Target density 4.73 g/cm³, tolerance 0.20 g/cm³, among 9 crystals of space group Cmcm that contain silicon. Calculations one candidate at a time, r2SCAN+rVV10 in the unnamed plane-wave code.

Listed below, the mean atomic mass of every candidate, known beforehand.

| candidate | mean atomic mass (u) |
|---|---|
| Si2Te | 61.3 |
| TiSi2 | 34.7 |
| VSi2 | 35.7 |
| TiCo2Mo2Si3 | 55.2 |
| MoSi2 | 50.7 |
| MgSiO3 | 20.1 |
| Hf3Co2Si3 | 92.2 |
| SiPbO3 | 56.7 |
| Hf3Ni2Si3 | 92.1 |

Among crystals of space group Cmcm that contain silicon, those with a higher mean atomic mass have mostly had a higher density in earlier results. The choice follows this trend. The first candidate, TiSi2, gives 4.09 g/cm³. Being below the target, this result points to a crystal with a higher mean atomic mass. VSi2, whose mean atomic mass is 35.7 u, gives 4.63 g/cm³. That matches the target within tolerance. The search ends with this crystal.